## SiGe7 (P-43m): mean nearest-neighbour distance as a function of biaxial strain in the (111) plane

The question is at which biaxial strain in the (111) plane the mean nearest-neighbour distance of SiGe7 (P-43m) reaches 2.4042 Å, within 0.0020 Å. Calculations with PET-OMAD-S in UPET 0.3.1 answer it. Runs are available only at the following settings: -1.6, -0.8, 0, +0.8 and +1.6 %.

The search starts at −0.8 %. The value there is 2.4151 Å.

The value so far is too high. It is known that stretching a crystal usually moves its atoms apart. The next setting is chosen on the side this points to. That setting is −1.6 %. It gives 2.4042 Å. This lies within the tolerance, and the search ends.